One at a time, 15 films that contain oxygen are calculated with PBEsol in VASP until one has an ionisation energy of 2.232 eV, within 0.200 eV. The mean nearest-neighbour distance of every candidate is already known from earlier calculations. The values are these.

```
candidate        crystal structure    film  mean nearest-neighbour distance (Å)
Sr2HfSnO6(100)                I4/m   5.7 Å                                2.078
MgSiO3(001)                   C2/c   9.8 Å                                1.687
In2SiSnO7(010)                  Cm  13.3 Å                                1.839
GeO2(001)                   rutile   5.8 Å                                1.799
LuNbO4(110)               I4_1/amd  10.1 Å                                1.902
LiInO2(110)               I4_1/amd   9.2 Å                                2.005
BAsO4(100)                     I-4   9.0 Å                                1.511
Cs2O(11-20)                   R-3m  18.6 Å                                2.727
Sr2PdO3(001)                  Immm  12.7 Å                                2.167
Cd2SnO4(010)                  Pbam  14.9 Å                                2.115
TaNO(001)                   P2_1/c   7.7 Å                                1.954
ZnSnO3(0001)                   R-3  18.7 Å                                2.005
MgZn2O3(010)                  Imm2   9.7 Å                                1.923
ZrHfO4(110)                 I4_1/a   5.4 Å                                2.054
MgAlGaO4(11-20)                R3m   6.3 Å                                1.855
```

In earlier results for films that contain oxygen, the ionisation energy was mostly lower where the mean nearest-neighbour distance was larger. This rule, limited to films that contain oxygen, informs the selection.

Starting with In2SiSnO7(010), the result is 6.974 eV. Too high. The next candidate should have a larger mean nearest-neighbour distance, so Sr2PdO3(001) (2.167 Å) is tried. It gives 2.799 eV. Since the value is too high, Cs2O(11-20) is chosen for its larger mean nearest-neighbour distance of 2.727 Å. Its result is 2.227 eV. The crystal matches the target of 2.232 eV, so no further crystals need checking.